Searching films with (100) faces that contain oxygen for a wanted electron affinity

Among 14 films with (100) faces that contain oxygen, the task is to find one with an electron affinity of 3.09 eV, within 0.20 eV. Candidates were run with PBEsol in SIESTA, one by one. The geometries used here come from an earlier relaxation with r2SCAN, not with the method that produced the tabulated values.

For reference, here is the band gap of every candidate, taken from previous calculations.

| candidate | crystal structure | film | band gap (eV) |
|---|---|---|---|
| Lu4S5O(100) | C2 | 19.6 Å | 2.305 |
| CO2(100) | P4_12_12 | 8.1 Å | 4.690 |
| Mg4ZnO5(100) | C2/m | 17.2 Å | 0.276 |
| Mg5ZnO6(100) | C2/m | 19.0 Å | 3.462 |
| GeO2(100) | rutile | 11.1 Å | 1.937 |
| ZrSiGe2O8(100) | Cmmm | 9.3 Å | 0.974 |
| CaSO4(100) | Cmcm | 3.5 Å | 5.433 |
| Sc2O3(100) | C2/m | 11.3 Å | 3.682 |
| ZrSeO(100) | P4/nmm | 9.1 Å | 1.087 |
| HfNbNO3(100) | P2_1 | 14.9 Å | 2.493 |
| YOF(100) | P4/nmm | 3.8 Å | 4.774 |
| HfO2(100) | Pca2_1 | 7.8 Å | 4.053 |
| NbCrO4(100) | I-4m2 | 7.7 Å | 0.444 |
| NaNiO2(100) | C2/m | 5.0 Å | 0.208 |

Earlier results for films with (100) faces that contain oxygen show that those with a larger band gap mostly have a smaller electron affinity. This guides the choice of the next candidate. Starting with Mg4ZnO5(100), the calculated electron affinity is 3.77 eV. Above the target, so the search turns to a larger band gap. For ZrSiGe2O8(100), with a band gap of 0.974 eV, the result is 5.92 eV. Contrary to the rule of thumb, ZrSiGe2O8(100) took the value further from the target. The band gap is evidently not the only factor, so the search carries on. Since the value is too high, the next candidate should have a larger band gap. That is HfO2(100), at 4.053 eV, and it yields 2.98 eV. That settles it. This crystal is the one looked for, after three runs in total.